### The pressure at which HgTe (zinc blende) attains a specified volume per atom

For HgTe (zinc blende), the question is which pressure yields a volume per atom of 30.08 Å³, within 1.00 Å³. The answer is sought through PBE calculations performed with the unnamed plane-wave code. Results can be obtained at -1, 0, 0.9, 4.5 and 22.5 GPa. Intermediate or additional settings are not available.

A first calculation is made at 0 GPa, with the result 36.77 Å³. At this stage the result is too high. It is known that pressure lowers the volume per atom. The search therefore moves to 0.9 GPa, where the value is 35.89 Å³.

A straight line through the last two runs reaches the target at about 6.84 GPa. The nearest available setting, 4.5 GPa, gives 33.24 Å³. The last step went in the right direction but not far enough, so 22.5 GPa is tried next. It gives 27.18 Å³. No available setting meets the tolerance. The target of 30.08 Å³ lies between the results for 4.5 GPa and 22.5 GPa, which are neighbouring settings, yet neither result is close enough. The nearest is 22.5 GPa, with 27.18 Å³. Linear interpolation between the two results reaches the target at about 13.89 GPa.